This search looked among 12 crystals of four elements for one with an effective electron mass of 0.18 mₑ, within 0.04 mₑ, calculating one candidate after another with PBE+D3(BJ) in GPAW 26.7.0.

Each candidate's minimum direct gap, known from previous calculations, is shown in the table below.

| candidate | minimum direct gap (eV) |
|---|---|
| YPbPI2 (P-6m2) | 0.94 |
| AsPBr4N2 (Cm) | 2.18 |
| WMoTe2S2 (P3m1) | 1.35 |
| K2CaH2Cl2 (P4/mmm) | 3.52 |
| Al2BAs2P (Imm2) | 0.59 |
| Zr2SiGeO8 (Pmm2) | 1.66 |
| MgCdBr2Cl2 (Cm) | 3.55 |
| Zn3TeSeS (P3m1) | 0.44 |
| GaInSeS (Pm) | 0.71 |
| Ta2PtP3F3 (Cm) | 0.65 |
| WMo2SeS5 (P3m1) | 1.45 |
| Ga5InTe5Se (Cm) | 0.52 |

Earlier results for crystals of four elements showed that those with a larger minimum direct gap mostly had a larger effective electron mass. This guided the choice of candidates.

The search began with Al2BAs2P, which gave 0.35 mₑ. The value was above the target. A smaller minimum direct gap was needed, and Zn3TeSeS, at 0.44 eV, gave 0.11 mₑ. Being too low, the result pointed to a larger minimum direct gap. Ga5InTe5Se (0.52 eV) was calculated next and gave 0.16 mₑ. This was the crystal that was sought, and the search stopped after three runs.